**Finding the biaxial strain in the (100) plane that gives Zn5Cd5Te8S2 (Cm) a chosen band gap**

The task is to find the biaxial strain in the (100) plane at which the band gap of Zn5Cd5Te8S2 (Cm) reaches 0.21 eV, within 0.01 eV. Calculations with PBEsol in the unnamed code answer it. Settings are fixed in advance. They are -1, 0, +1 and +2 %, and runs are possible at these only.

The first run is at 0 %. It gives 0.27 eV.

The value is above the target. One run does not show which way to go. So a second run is made at +2 %, giving 0.37 eV.

A linear estimate from the last two runs points to about -1.2 %. The closest setting that can be used is -1 %. The result there is 0.21 eV.

The target is met. The search ends here, after three runs.